One candidate at a time, PET-MAD-S 1.6 calculations in UPET give the maximum zone-centre phonon frequency without LO shift of 10 crystals of space group I4/mmm, until one reaches 208 cm⁻¹ within 10 cm⁻¹. The known mean atomic mass of the candidates is as follows.

```json
[
  {"candidate": "Cu2AgAu", "mean atomic mass (u)": 107.98},
  {"candidate": "Al3Mo", "mean atomic mass (u)": 44.22},
  {"candidate": "Ti4AlSi3", "mean atomic mass (u)": 37.84},
  {"candidate": "V2In", "mean atomic mass (u)": 72.23},
  {"candidate": "ZrTa2", "mean atomic mass (u)": 151.04},
  {"candidate": "K2AgF4", "mean atomic mass (u)": 37.44},
  {"candidate": "Ba2CaCl6", "mean atomic mass (u)": 58.60},
  {"candidate": "ZrTi2N3", "mean atomic mass (u)": 38.16},
  {"candidate": "TaPd8", "mean atomic mass (u)": 114.70},
  {"candidate": "V2Al", "mean atomic mass (u)": 42.96}
]
```

The choice of candidate follows a trend from earlier results for crystals of space group I4/mmm: where the mean atomic mass is higher, the maximum zone-centre phonon frequency without LO shift is mostly lower.

The first candidate is K2AgF4, with a maximum zone-centre phonon frequency without LO shift of 495 cm⁻¹. The result lies above the target. Next is TaPd8, whose mean atomic mass of 114.70 u is higher, and the calculation gives 203 cm⁻¹. With this value inside the tolerance, the crystal is the one sought, and the workflow finishes after two runs.